Calculations with PBEsol in Quantum ESPRESSO 7.5 are used to locate the pressure at which the volume per atom of Nb2Pd3Se8 (Pbam) reaches 20.959 Å³ to within 0.100 Å³. Runs are limited to 0, 1.5, 3 and 6 GPa, and no intermediate settings are available.

A first calculation is made at 0 GPa and gives 22.073 Å³.

Physically, pressure lowers the volume per atom. As the value so far is too high, the next run was made with 1.5 GPa, which yields 20.956 Å³. The target value is thus reached within the tolerance, and the search ends at this point.